Search for a target band gap in a set of crystals that contain magnesium

This brief records a search among 12 crystals that contain magnesium for a band gap of 2.05 eV (tolerance 0.10 eV). Each candidate is calculated in turn with Quantum ESPRESSO 7.5 at the WC level. The crystal structures had been relaxed beforehand with PBEsol.

For all candidates, the mean atomic mass is available in advance, as follows.

\begin{tabular}{lr}
\hline
candidate & mean atomic mass (u) \\
\hline
LiMgMn3ZnO8 (R3m) & 27.82 \\
LaMgScO4 (I4mm) & 38.88 \\
Mg2ZnCdS4 (Pm) & 44.33 \\
MgZnO2 (P-4m2) & 30.42 \\
MgZnSe2 (R3m) & 61.91 \\
Mg2SiGeO6 (Cc) & 24.53 \\
MgMn2Co (F-43m) & 48.28 \\
MgZn5S6 (P3m1) & 45.30 \\
MgAu (CsCl type) & 110.64 \\
MgZnMo2O8 (P2) & 34.13 \\
MgZnTe2 (P-4m2) & 86.22 \\
Mg3Zn3Hg4Te6S4 (Pm) & 98.26 \\
\hline
\end{tabular}

Among crystals that contain magnesium, a higher mean atomic mass has in earlier results mostly gone together with a smaller band gap. The search makes use of this tendency. The first candidate is Mg2ZnCdS4, with a band gap of 2.21 eV. Since the value exceeds the target, the next candidate has a higher mean atomic mass. This is MgMn2Co (48.28 u), which yields 0.00 eV. Being too low, the last result points to a lower mean atomic mass. MgZn5S6, with 45.30 u, is calculated next and gives 2.09 eV. With this result inside the tolerance, the crystal is identified and the search stops.